The band gap of films that contain nitrogen and the search for a target value

The task was to find which of 16 films that contain nitrogen had a band gap of 1.74 eV, within 0.10 eV. The band gap was calculated with PBEsol in GPAW for one candidate at a time.

The table below lists the mean nearest-neighbour distance of each candidate, taken from earlier calculations.

```json
[
  {"candidate": "Al3AsPN(11-20)", "crystal structure": "P3m1", "film": "7.3 Å", "mean nearest-neighbour distance (Å)": 2.113},
  {"candidate": "Ta2NbN3(10-10)", "crystal structure": "P-62m", "film": "9.0 Å", "mean nearest-neighbour distance (Å)": 2.029},
  {"candidate": "ZrSiN2F2(010)", "crystal structure": "Fdd2", "film": "4.9 Å", "mean nearest-neighbour distance (Å)": 1.745},
  {"candidate": "YAl2N3(110)", "crystal structure": "Cmc2_1", "film": "5.0 Å", "mean nearest-neighbour distance (Å)": 1.902},
  {"candidate": "YScInN3(010)", "crystal structure": "Imm2", "film": "7.0 Å", "mean nearest-neighbour distance (Å)": 2.271},
  {"candidate": "AlN(110)", "crystal structure": "zinc blende", "film": "20.1 Å", "mean nearest-neighbour distance (Å)": 1.878},
  {"candidate": "CdGeN2(11-20)", "crystal structure": "P3m1", "film": "6.6 Å", "mean nearest-neighbour distance (Å)": 1.908},
  {"candidate": "Hf2NbN3(001)", "crystal structure": "Immm", "film": "14.2 Å", "mean nearest-neighbour distance (Å)": 2.191},
  {"candidate": "NbCrN(100)", "crystal structure": "P4/nmm", "film": "6.0 Å", "mean nearest-neighbour distance (Å)": 1.990},
  {"candidate": "YInN2(001)", "crystal structure": "I4_1/amd", "film": "9.3 Å", "mean nearest-neighbour distance (Å)": 2.285},
  {"candidate": "WN(10-10)", "crystal structure": "NiAs type", "film": "4.9 Å", "mean nearest-neighbour distance (Å)": 2.105},
  {"candidate": "Sc2Al3N5(001)", "crystal structure": "–", "film": "10 Å, Sc at the surface", "mean nearest-neighbour distance (Å)": 2.026},
  {"candidate": "Ge2N2O(110)", "crystal structure": "Cmc2_1", "film": "4.9 Å", "mean nearest-neighbour distance (Å)": 1.776},
  {"candidate": "MgGeN2(11-20)", "crystal structure": "R-3m", "film": "4.4 Å", "mean nearest-neighbour distance (Å)": 2.004},
  {"candidate": "Al2PN(11-20)", "crystal structure": "R3m", "film": "6.9 Å", "mean nearest-neighbour distance (Å)": 1.976},
  {"candidate": "InN(001)", "crystal structure": "rock salt", "film": "18.6 Å", "mean nearest-neighbour distance (Å)": 2.311}
]
```

Among films that contain nitrogen, a larger mean nearest-neighbour distance had mostly come with a smaller band gap in earlier results, so this trend was followed when picking candidates.

First, AlN(110) was calculated, giving a band gap of 2.67 eV. Since the result was above the target, I moved to a larger mean nearest-neighbour distance and took Ta2NbN3(10-10) (2.029 Å). This gave 0.00 eV. From a straight line through the last two results, the target corresponded to a mean nearest-neighbour distance of about 1.931 Å. Among the candidates left, CdGeN2(11-20) was nearest at 1.908 Å. Its result was 0.24 eV. To bring the value up, a candidate with a smaller mean nearest-neighbour distance was needed. The choice was YAl2N3(110), at 1.902 Å, and its result was 1.76 eV. This crystal was therefore the one sought, found after four runs.